The aim is to identify, among 10 crystals of three elements, a crystal with a mean nearest-neighbour distance of 2.405 Å within 0.030 Å, calculating the mean nearest-neighbour distance of one candidate after another with PBEsol in the unnamed code. Already known for all of them, the mean atomic mass is shown in the following table.

<table>
<tr><th>candidate</th><th>mean atomic mass (u)</th></tr>
<tr><td>NbV3N4 (Pm-3m)</td><td>37.7</td></tr>
<tr><td>In2AsP (Pm)</td><td>83.9</td></tr>
<tr><td>AlAuS2 (I-42d)</td><td>72.0</td></tr>
<tr><td>Rh2SiGe (Pmc2_1)</td><td>76.6</td></tr>
<tr><td>Si2Se3S (Fmm2)</td><td>54.2</td></tr>
<tr><td>Ni3Ag4Mo (R3m)</td><td>87.9</td></tr>
<tr><td>NbGaF6 (R-3)</td><td>34.6</td></tr>
<tr><td>Ba3ZnO (Pm-3m)</td><td>98.7</td></tr>
<tr><td>GaAg6Sn (P-6m2)</td><td>104.5</td></tr>
<tr><td>TaSiSb (P4/nmm)</td><td>110.3</td></tr>
</table>

Earlier results for crystals of three elements show that those with a higher mean atomic mass mostly have a larger mean nearest-neighbour distance, and this guides the choice of candidates. Starting with NbV3N4, the calculation gives 2.085 Å. As the result is too low, the search moves to a higher mean atomic mass and takes AlAuS2 (72.0 u), which comes out at 2.320 Å. By a linear estimate from the last two results, the target corresponds to a mean atomic mass near 84.4 u. The closest remaining candidate is In2AsP (83.9 u), which yields 2.574 Å. A straight line through the last two results puts the target at a mean atomic mass of about 76.0 u. Of the candidates left, Rh2SiGe comes nearest, at 76.6 u, and gives 2.423 Å. This result lies within the tolerance, and the crystal is the one sought.